**Picking out one of the crystals of space group P3m1 by its mean nearest-neighbour distance**

The aim is to find, among 15 crystals of space group P3m1, a crystal whose mean nearest-neighbour distance is 2.390 Å to within 0.030 Å. Each candidate is calculated in turn with PBE using VASP 6.6.1.

For all candidates the mean atomic mass is known in advance, as shown in the following table.

```
candidate     mean atomic mass (u)
HfCuN2                        67.5
SrGaSiH                       46.6
CdSiSbN                       69.1
BaAl2SiPb                     85.3
Nb3Ge2SnC2                    70.8
NbSi5C6                       25.4
SiGe                          50.4
Ba2SrHfTi2O9                  52.0
Mg4HfGeO8                     34.0
Hf2VCN2                       74.7
NaAu2Br2Cl                   102.0
GeSn2C                        80.5
TiNb2MoN4                     48.2
Al8Sb3As2P3                   51.5
MgBe3O4                       14.4
```

In earlier results for crystals of space group P3m1, those with a higher mean atomic mass have mostly had a larger mean nearest-neighbour distance as well, and this guides the choice here.

1. Starting with Ba2SrHfTi2O9, the calculation gives 2.150 Å.
2. That is too low, so the next candidate should have a mean atomic mass that is higher: Nb3Ge2SnC2, with 70.8 u. It gives 2.278 Å.
3. The last two results, joined by a straight line, suggest a mean atomic mass of about 87.2 u. That makes BaAl2SiPb the next choice, with 85.3 u, and it returns 2.771 Å.
4. Following a linear estimate based on the last two results, a mean atomic mass near 74.1 u should hit the target. Among the candidates left, Hf2VCN2 (74.7 u) is nearest and gives 2.181 Å.
5. A linear estimate from the last two results points to a mean atomic mass of roughly 78.5 u. The nearest remaining crystal is GeSn2C (80.5 u), and its result is 2.369 Å.

Since this meets the target value 2.390 Å, the search is finished.